### The pressure at which SnSiO4 (Pmma) attains a given change in volume per atom

To determine the pressure at which SnSiO4 (Pmma) attains a change in volume per atom of -4.28 %, within 0.20 %, a series of rigid-ion Morse calculations was carried out in LAMMPS 22 Jul 2025. Calculations are available only at 1.5, 3, 4.5 and 6 GPa, so the search is confined to these settings.

The search begins at 6 GPa, where the value is -5.42 %. With the first run placed at one end of the range of settings and its result too low, the remaining candidates all lay on one side, and the following run, at 3 GPa, gave -2.89 %. From the last two runs, a linear estimate puts the target at roughly 4.6 GPa. The closest setting that can be used is 4.5 GPa, where the value is -4.20 %. That result falls within the tolerance, which brought the search to an end.